The task was to find the strain along a shortest lattice vector under uniaxial stress at which the band gap of W2Se3S (single layer) reached 1.49 eV, within 0.01 eV. This was answered with calculations using PBE in GPAW 26.7.0. Only the settings 0, +1, +2 and +3 % were accessible to the calculations.

At 0 %, the first calculation gave 1.58 eV. The first result, obtained at the end of the available range, was too high. Only one direction was left to search, and +1 % was tried next. It gave 1.54 eV. A straight line through the last two runs reached the target at about +2.2 %. The nearest available setting was +2 %, which gave 1.49 eV. This was close enough to the target, and we stopped the search at that point.